# Search among crystals of three elements for a given volume per atom

The question is which of 10 crystals of three elements reaches a volume per atom of 11.73 Å³, within 0.80 Å³. Candidates are calculated one after another using PBE in VASP. The table gives the mean atomic mass of each candidate, known in advance.

| candidate | structure | mean atomic mass (u) |
|---|---|---|
| KEuCu3 | cubic perovskite | 76.34 |
| Sc3ZrF2 | P6/mmm | 44.01 |
| AgHgF3 | cubic perovskite | 73.09 |
| Na4AgS3 | P2/m | 37.00 |
| Mg3ZnS4 | C2/m | 33.32 |
| Al3InN4 | I-42m | 31.47 |
| InReSe4 | F-43m | 102.82 |
| Sc2GaN3 | P-3m1 | 33.61 |
| ZrTi3N4 | Pm-3m | 36.36 |
| La2AgS4 | F-43m | 73.42 |

For crystals of three elements, earlier calculations found a larger volume per atom mostly where the mean atomic mass is higher. The next candidate is picked on that basis.

Starting with Na4AgS3: 31.07 Å³. That is too high, so the next candidate should have a lower mean atomic mass: Al3InN4, with 31.47 u, which gives 11.79 Å³. That matches the target of 11.73 Å³ within the tolerance. Search done after two runs.